We want the strain normal to the plane of SiO2 (Fd-3m) to come to 0.35 %, within 0.08 %, by changing the biaxial strain in the (111) plane. Calculations with non-SCC DFTB in DFTB+ 25.1 show when it does. The choice is limited to -1, -0.5, +0.5 and +1 %, the only settings at which runs can be made.

The search begins at +1 %, which gives −0.77 %. So far the result is too low. We know that a crystal that is stretched in a plane usually gets thinner across it, so we move to +0.5 % and get −0.39 %. Draw a straight line through the last two results: it hits the target near −0.47 %. The nearest setting we can use is −0.5 %, and it gives 0.40 %. That is close enough to the target of 0.35 %, and we are done after three runs.